The task was to set the pressure so that In2Ag4SnSb (Pmm2) had a lattice parameter b of 6.1352 Å, within 0.0050 Å. Calculations with MACE-MPA-0 in MACE answered it. Runs were possible only at 0, 1.5, 3, 4.5 and 6 GPa.

A first run at 0 GPa came out at 6.2051 Å.

We had a value that was too high. The physics was clear: pressure usually shortens the lattice parameters. So 1.5 GPa came next. Its result was 6.1769 Å.

We had moved the right way, though not enough. A run at 4.5 GPa gave 6.1189 Å.

Fitting a straight line to the last two points gave about 3.7 GPa. At 3 GPa, the nearest available setting, the value was 6.1448 Å.

Results for the neighbouring settings 3 GPa and 4.5 GPa bracketed the target of 6.1352 Å. Neither was close enough. The best was 3 GPa, with 6.1448 Å. A straight line between the two results hit the target at about 3.6 GPa. No setting was found.